### Searching films that contain cadmium for a given band gap

Question: which of 8 films that contain cadmium has a band gap of 0.5 eV, within 0.1 eV? The band gap is calculated with PBEsol in the unnamed code, one candidate at a time. The mean nearest-neighbour distance of each candidate is known from earlier calculations and listed below.

\begin{tabular}{lrrr}
\hline
candidate & crystal structure & film & mean nearest-neighbour distance (Å) \\
\hline
K2ZnCdBi2(11-20) & P-6m2 & 4.8 Å & 2.88 \\
ThCd3(0001) & P6\_3/mmc & 7.3 Å & 3.09 \\
InCdSbS(11-20) & R3m & 11.0 Å & 2.58 \\
Cd2SeS(100) & P4/nmm & 6.0 Å & 2.65 \\
MgZn2Cd3O6(10-10) & P31m & 10.1 Å & 1.98 \\
CdSiBi2(110) & I-42d & 6.9 Å & 2.71 \\
Li2CdAg(110) & F-43m & 11.4 Å & 2.73 \\
CdSiP2(110) & I-42d & 14.0 Å & 2.30 \\
\hline
\end{tabular}

Since earlier results for films that contain cadmium mostly pair a larger mean nearest-neighbour distance with a smaller band gap, the search is guided by the mean nearest-neighbour distance.

For InCdSbS(11-20), the first candidate, the band gap is 0.8 eV. The value exceeds the target, so the choice moves to a larger mean nearest-neighbour distance. Li2CdAg(110) (2.73 Å) gives 0.0 eV. By a straight line through the last two points, the target lies near a mean nearest-neighbour distance of 2.64 Å. Cd2SeS(100), with 2.65 Å, comes closest and gives 0.0 eV. All three runs are done, and none gives the wanted crystal. By the search rule and the results, its mean nearest-neighbour distance should be between 2.58 Å and 2.65 Å, but no untried candidate falls there. The closest result was 0.8 eV, for InCdSbS(11-20).